## Finding a target density of states near the Fermi level among elemental crystals

Using SG4 in VASP 6.6.1, we calculate the density of states near the Fermi level of 8 elemental crystals one by one until a value of 0.58 states/eV per atom, within 0.07 states/eV per atom, is found.

For each candidate, the volume per atom is already known from earlier calculations, and we list it below.

\begin{tabular}{lrr}
\hline
candidate & structure & volume per atom (Å³) \\
\hline
Sn & I4\_1/amd & 26.570 \\
Pd & fcc & 14.531 \\
In & Cmcm & 25.564 \\
Au & hcp & 16.954 \\
Mo & bcc & 15.349 \\
Pd & hcp & 14.586 \\
Pd & R-3m & 14.556 \\
Pt & Cmcm & 15.076 \\
\hline
\end{tabular}

We know from earlier results that, within elemental crystals, a larger volume per atom usually comes with a lower density of states near the Fermi level, and we let this guide the choice. For Pd (R-3m), the first candidate, the calculation yields 2.25 states/eV per atom. The result lies above the target, and we therefore turn to a crystal with a larger volume per atom: In, whose volume per atom is 25.564 Å³. It gives 0.47 states/eV per atom. This is too low, so the next candidate should have a smaller volume per atom. We take Mo, with a volume per atom of 15.349 Å³, and obtain 0.61 states/eV per atom. With this value inside the tolerance, the search is complete after three runs, and this crystal is the one sought.